Finding the thickness of a film with (11-20) faces at which MgZnSeS (P3m1) reaches a chosen band gap

Calculations with LDA in SIESTA are used to find out which thickness of a film with (11-20) faces brings the band gap of MgZnSeS (P3m1) to 3.32 eV, to within 0.05 eV. Calculations can only be carried out at the following settings: 4, 8.1, 12.1 and 16.1 Å.

At 12.1 Å, the first calculation gives 2.53 eV. This is lower than the target. To see which direction helps, a second run is made at 4 Å, with a result of 3.32 eV. This meets the target of 3.32 eV within the tolerance, and the search ends.